Finding the pressure that gives SrBi2O6 (P-31m) a chosen effective hole mass

What pressure gives SrBi2O6 (P-31m) an effective hole mass of 3.449 mₑ, within 0.030 mₑ? PBEsol calculations in VASP provide the answer. Calculations are available only at 0, 2.5, 5 and 7.5 GPa.

Starting at 5 GPa, the value is 3.274 mₑ. The value is too low. With one run the direction is unknown, so a second is made at 2.5 GPa, giving 3.452 mₑ.

That lies close enough to the target of 3.449 mₑ, and the search stops here. Interpolating between the runs gives about 2.54 GPa for exactly 3.449 mₑ.